Reaching a chosen minimum direct gap in YScAl2O6 (P-3m1) by adjusting biaxial strain in the (0001) plane

We want to find the biaxial strain in the (0001) plane at which YScAl2O6 (P-3m1) attains a minimum direct gap of 4.12 eV, to within 0.01 eV. This is done with a series of calculations using LDA in CP2K. The structures used here were not relaxed with the same method but had been relaxed beforehand with PBE. The settings available for the runs are limited to -3, -2, -1 and 0 %.

The first run, at 0 %, gives 4.04 eV.

An extreme setting was used for the first run, and the value it produced is too low. This leaves settings on one side only, and the natural next step is -2 %. That run gives 4.14 eV.

The target lies between the results at -2 % and 0 %, so the next run is at -1 %, between the two. It gives 4.09 eV.

The search ends without a suitable setting. The results for the neighbouring settings -2 % and -1 % lie on either side of the target of 4.12 eV, but neither falls within the tolerance. The closer of the two is -2 %, with 4.14 eV, and a straight line between the two results would reach the target at about -1.6 %.